The question is at which biaxial strain in the (100) plane the in-plane stress of K2GeSnCl6 (Pm) reaches 0.105 GPa, within 0.030 GPa. Calculations with PBEsol in VASP 6.6.1 answer it. The set of accessible settings is limited to -1.5, -0.75, +0.75 and +1.5 %.

At -1.5 %, the first run gives -0.280 GPa. The current value is too low. It is known that more stretching needs more tensile stress. The next setting is chosen on that basis. The run uses -0.75 %. It gives -0.132 GPa. A linear estimate from the last two runs gives about +0.45 %. The closest setting available is +0.75 %. The run there gives 0.120 GPa. The target of 0.105 GPa is met within the tolerance. The search stops here.